The share of Sc replaced by Y is sought at which Sc2InN3 (P4/mmm) has a density of 6.374 g/cm³, with a tolerance of 0.040 g/cm³. Calculations with r2SCAN in the unnamed plane-wave code decide the question. The set of permitted settings is restricted to 0, 12.5, 62.5, 87.5 and 100 %.

At 12.5 % the calculation yields 5.887 g/cm³. This is too low. A single run does not show the direction of change, so a second run is made at 87.5 %, giving 6.490 g/cm³. From the last two runs a linear estimate gives about 73 %, so the next run is at 62.5 %, the nearest setting to it. It returns 6.302 g/cm³. The target 6.374 g/cm³ is bracketed by the results for the adjacent settings 62.5 % and 87.5 %, and neither result is within the tolerance. Of the two, 62.5 % comes closer, at 6.302 g/cm³. Interpolating linearly, the target would be reached near 72 %.